Selection from point defects in crystals that contain aluminium by defect formation energy

The question was which of 10 point defects in crystals that contain aluminium has a defect formation energy of 2.5 eV, within 0.2 eV. The defect formation energy was calculated with PBEsol in CP2K, for one candidate at a time.

Earlier calculations have already provided the outward shift of the neighbours of every candidate. These values are listed here:

```
candidate    crystal structure                                                                defect  mean outward shift of neighbours (Å)
LiAlBr4                   Cmmm                                          Li vacancy, cell of 47 atoms                                 −0.07
CaAl2              cubic Laves                                   Ca-on-Al antisite, cell of 24 atoms                                  0.12
Zr6Al2Fe                 P-62m                                          Al vacancy, cell of 26 atoms                                 −0.05
Al6GaAs6P                   Cm                            Al vacancy (site 6 of 6), cell of 27 atoms                                 −0.20
Al2GaInN4                  I-4                                   Ga-on-In antisite, cell of 32 atoms                                 −0.14
AlInP2                   P-4m2   In vacancy, −1% biaxial strain in the (001) plane, cell of 31 atoms                                 −0.34
Zr4AlInN2                P-6m2  In vacancy, −2% biaxial strain in the (0001) plane, cell of 31 atoms                                 −0.01
Al3Ga2InAs6                 Cm                     In-on-Al antisite (site 3 of 3), cell of 24 atoms                                  0.12
Al2GaAs3                 I-4m2                                   Al-on-Ga antisite, cell of 30 atoms                                  0.00
Al4CuRu                 P4/mmm                                   Cu-on-Ru antisite, cell of 24 atoms                                  0.00
```

For point defects in crystals that contain aluminium, a larger outward shift of the neighbours has been found in earlier results to go mostly with a lower defect formation energy. The choice was guided by this.

The first candidate taken was the In vacancy in AlInP2, and its defect formation energy came out as 3.8 eV. Too high a result was obtained, and the next candidate, the Al vacancy in Al6GaAs6P, was picked for its larger outward shift of the neighbours of −0.20 Å. Its result is 4.1 eV. Against the rule of thumb, the Al vacancy in Al6GaAs6P took the result further from the target. Evidently the outward shift of the neighbours is not the only thing that matters, and the search went on. To bring the result down, the Li vacancy in LiAlBr4 was taken next, as its outward shift of the neighbours of −0.07 Å is larger. It gave 3.4 eV. The result exceeded the target, and the Al-on-Ga antisite in Al2GaAs3, whose outward shift of the neighbours was 0.00 Å, was chosen for its larger outward shift of the neighbours. It gave −0.3 eV. A straight line through the last two results puts the target at an outward shift of the neighbours of about −0.05 Å. Of the candidates left, the Al vacancy in Zr6Al2Fe comes nearest (−0.05 Å), and it gave 2.6 eV. The tolerance is met, so this is the crystal that was being looked for.